**Search over biaxial strain in the (11-20) plane for the target density of Co2Ni2Pt (R3m)**

This search looks for the biaxial strain in the (11-20) plane at which the density of Co2Ni2Pt (R3m) comes to 12.076 g/cm³, within 0.030 g/cm³, using PBEsol in the unnamed plane-wave code. The available runs cover 0, +1.2, +2.4 and +3.6 % and no other settings.

We start at 0 % and obtain 12.284 g/cm³. The current result is too high, and stretching a crystal usually lowers its density. The next run therefore uses +1.2 % and yields 12.083 g/cm³. That is within the tolerance, which ends the search after two runs.